Using WC in ABINIT 10.8.3, we calculate the effective electron mass of 10 crystals that contain oxygen one at a time until one comes to 0.638 mₑ, within 0.020 mₑ. All structures used here had first been relaxed with PBE.

Before starting, we gather the band gaps of the candidates from earlier calculations, as shown in the table below.

```
candidate     structure  band gap (eV)
CaTiO3             Amm2          2.301
SnO2             P6_222          1.780
NaSr3BiO6          R-3c          1.674
TiO2             P6_222          3.302
HfGeO4            P-4m2          0.864
SrTiO3             Amm2          1.981
BaTiO3             Amm2          2.254
TiSiO4             Cmmm          1.051
ZrSO       half-Heusler          1.112
GeSnO4          P-42_1m          0.578
```

Within crystals that contain oxygen, earlier results show the band gaps and effective electron masses mostly rising together, with a larger band gap usually meaning a larger effective electron mass. This is what guides our choice.

TiO2 goes first, with an effective electron mass of 1.168 mₑ. The value is too high. SrTiO3 has a smaller band gap, namely 1.981 eV, so it comes next, giving 0.641 mₑ. The value agrees with the target within the tolerance, and the search is complete after two runs.